The question is which of 8 crystals that contain gallium reaches a band gap of 0.507 eV, within 0.030 eV. Candidates are calculated one after another using PBE in Quantum ESPRESSO.

The mean atomic mass is already known for every candidate and is listed below.

| candidate | structure | mean atomic mass (u) |
|---|---|---|
| GaB4P5 | Cm | 27 |
| GaInCu2O4 | P2/m | 47 |
| GaInN2 | Ima2 | 53 |
| GaSb | zinc blende | 96 |
| Al3GaAs2P2 | Pm | 45 |
| Sc4Al2GaN7 | R3m | 29 |
| AlGa2BAs2N2 | P3m1 | 44 |
| AlGa3In4SbN7 | Pm | 57 |

In crystals that contain gallium, mean atomic mass is a useful guide, since earlier results mostly pair a higher mean atomic mass with a smaller band gap.

The first candidate is GaInCu2O4. Its band gap comes out as 0.398 eV.

To raise the result, the next crystal has a lower mean atomic mass: AlGa2BAs2N2, at 44 u. Its calculation gives 0.000 eV.

Against the rule of thumb, AlGa2BAs2N2 moved the result away from the target. So the mean atomic mass is not the only factor. Searching on. Since the value is too low, GaB4P5 is tried next for its lower mean atomic mass of 27 u. It gives 0.508 eV.

Found after three runs: this crystal is within the tolerance of the target value.